At which share of Si replaced by Ge does the lattice parameter b of VW2Si6 (C2/m) reach 4.525 Å? We allow a tolerance of 0.010 Å and find the answer with PBE calculations in CP2K. Before we look for an answer, keep in mind that calculations can only be run at a fixed set of settings, namely 0, 33.3, 50, 83.3 and 100 %.

The first run, at 50 %, gives 4.626 Å. So far the value is too high. To learn which way to move, we need a second point, and we take it at 33.3 %. The result is 4.598 Å. We moved in the right direction, but not far enough. So we go on to 0 % and get 4.528 Å. This is close enough to the target of 4.525 Å, so the search ends after three runs.

For reference, here are all the runs from this example, listed in the order they were made.

```
share replaced (%)  b (Å)
50                  4.626
33.3                4.598
0                   4.528
```